The maximum zone-centre phonon frequency without LO shift of 10 crystals of space group R3m is calculated one by one with PBE+D3 in CP2K 2026.2 until one comes to 222.37 cm⁻¹ within 20.00 cm⁻¹.

Earlier calculations provide the mean nearest-neighbour distance for all candidates, as shown here.

```
candidate	mean nearest-neighbour distance (Å)
Al2TeSe	2.5605
GaBAs2	2.1891
HgPbS2	2.7879
BiSbTe3	3.0942
ZnSnN2	2.0660
Al2SbAs	2.5268
ZnGeN2	1.8914
Al2PN	2.0303
Ga2SbAs	2.5333
Sb2Te2S	2.9347
```

Earlier results for crystals of space group R3m show that those with a larger mean nearest-neighbour distance mostly have a lower maximum zone-centre phonon frequency without LO shift. This trend guides the choice of candidates, and it applies only to crystals of space group R3m.

A first calculation for Al2TeSe yields 445.87 cm⁻¹.

The next candidate, Sb2Te2S, has a larger mean nearest-neighbour distance of 2.9347 Å and gives 204.83 cm⁻¹.

This matches the target of 222.37 cm⁻¹ within the tolerance, so the crystal is the one looked for.